### Screening crystals of two elements for a target effective hole mass

The question is which of 11 crystals of two elements reaches an effective hole mass of 1.1 mₑ, within 0.1 mₑ. Each candidate is calculated in turn, with revTPSS in VASP 6.6.1. Before these calculations, the structures had been relaxed with r2SCAN.

The candidates and their band gap, as known from earlier calculations, are as follows.

| candidate | band gap (eV) |
|---|---|
| WSe3 (P4/ncc) | 0.57 |
| InCl3 (R-3c) | 2.35 |
| InBr3 (R-3c) | 1.34 |
| Sc2Se3 (Pnma) | 0.31 |
| Nb2O5 (Pbam) | 2.71 |
| KSb (P2_1/c) | 0.80 |
| Si15Ge (Amm2) | 0.53 |
| CsSb (P2_1/c) | 0.70 |
| Si7Ge3 (Imm2) | 0.45 |
| CdS (P6_3mc) | 1.24 |
| NaSb (P2_1/c) | 0.51 |

The choice uses a trend seen before in crystals of two elements. Crystals of this kind with a larger band gap mostly have a larger effective hole mass. First candidate: Nb2O5. Its effective hole mass comes out at 4.0 mₑ. This is too high. The next choice is WSe3, whose band gap is smaller, at 0.57 eV. It gives 1.1 mₑ. It matches 1.1 mₑ within the tolerance. The search ends with this crystal.